For AlAs (zinc blende), the question is at which share of As replaced by P the density reaches 2.37 g/cm³, within 0.07 g/cm³. Calculations with LDA in GPAW 26.7.0 answer it one run at a time. The calculations can only be carried out at a fixed set of settings, namely 0, 16.7, 66.7, 83.3 and 100 %.

Starting at 16.7 %, the calculation returns 3.57 g/cm³. That is too high, and a single run does not show which way to move, so a second run is made at 83.3 %. It gives 2.65 g/cm³. That was a move in the right direction, though it fell short. Going further, to 100 %, gives 2.40 g/cm³. This is close enough to the target of 2.37 g/cm³, so the search stops after three runs.